A search was made for the biaxial strain in the (001) plane that brought the volume per atom of BPO4 (I-4) to 10.74 Å³, within 0.02 Å³, using calculations with MACE-MPA-0+D3(BJ) in MACE 0.3.16. Only the settings -1.6, -0.8, 0, +0.8 and +1.6 % were accessible to the calculations.

The initial setting was 0 %, for which 10.60 Å³ was obtained. The current value was too low, and because stretching a crystal usually gives it more volume, the search turned to the side this implied. At +1.6 % the result was 10.85 Å³. A linear estimate from the last two runs placed the target near +0.90 %. The run was made at the closest available setting, +0.8 %, and gave 10.73 Å³. The value was within the tolerance, so the search concluded after three runs.

The runs described above are listed below in the order in which they were made.

```
strain (%)  volume per atom (Å³)
0                          10.60
1.6                        10.85
0.8                        10.73
```